## Matching a target maximum zone-centre phonon frequency without LO shift within crystals that contain aluminium

Which of these 10 crystals that contain aluminium has a maximum zone-centre phonon frequency without LO shift of 463.93 cm⁻¹, within 20.00 cm⁻¹? I calculate the maximum zone-centre phonon frequency without LO shift one candidate at a time, with r2SCAN in the unnamed plane-wave code.

Earlier calculations give the volume per atom of each candidate:

| candidate | volume per atom (Å³) |
|---|---|
| Al3Ga2As5 (I-4m2) | 22.8 |
| Al5As2P3 (I-4m2) | 21.5 |
| InAlN2 (P-6m2) | 12.6 |
| Al3Ga2Sb5 (I-4m2) | 29.2 |
| AlI3O9 (P6_3) | 14.2 |
| ScAl2InO6 (Cm) | 10.6 |
| Al3Ga2P5 (I-4m2) | 20.4 |
| YAl2Si2 (P-3m1) | 20.0 |
| Sr4AlGa3Si4H4 (P3m1) | 18.8 |
| Sc3AlN4 (Cmmm) | 10.7 |

Earlier results for crystals that contain aluminium show that those with a larger volume per atom mostly have a lower maximum zone-centre phonon frequency without LO shift. I use this to choose candidates. Starting with Sr4AlGa3Si4H4: 1304.72 cm⁻¹. The result is above the target, so the next pick has a larger volume per atom. That is Al3Ga2Sb5, with 29.2 Å³, and it gives 339.96 cm⁻¹. Too low a result was obtained, and the next candidate, Al3Ga2As5, was picked for its smaller volume per atom of 22.8 Å³. Its result is 394.42 cm⁻¹. Below target. The next choice is Al5As2P3, with a smaller volume per atom of 21.5 Å³, giving 463.23 cm⁻¹. This crystal meets the target. Done after four runs.